For PbTiO3 (P4mm), the strain along [110] under uniaxial stress giving a mean nearest-neighbour distance of 2.004 Å within 0.001 Å is sought by calculation (PBEsol, VASP). Runs can be set up at -0.75, 0, +0.75 and +1.5 %. Intermediate settings are not possible.

Run 1, at 0 %, gives 1.999 Å. Value too low at this point. Because stretching a crystal usually moves its atoms apart, the correction points toward +0.75 %. Run at +0.75 %: 2.004 Å. That meets the target: at +0.75 %, 2.004 Å, after two runs.